At which biaxial strain in the (0001) plane does the in-plane stress of MgZnTe2 (P3m1) reach -1.34 GPa, within 0.10 GPa? Calculations with PBEsol in VASP answer this. Calculations are available only at -1.6, -0.8, +0.8 and +1.6 %.

Starting at +1.6 %, the value is 1.17 GPa. The value so far is too high. Since more stretching needs more tensile stress, the next setting is -0.8 %, which gives -0.63 GPa. A linear estimate from the last two runs puts the target near -1.75 %. The closest available setting is -1.6 %, which gives -1.30 GPa. The result is within the tolerance, and no further run is needed.

Below, each run appears in the order in which it was made.

```
strain (%)  in-plane stress (GPa)
1.6                          1.17
-0.8                        -0.63
-1.6                        -1.30
```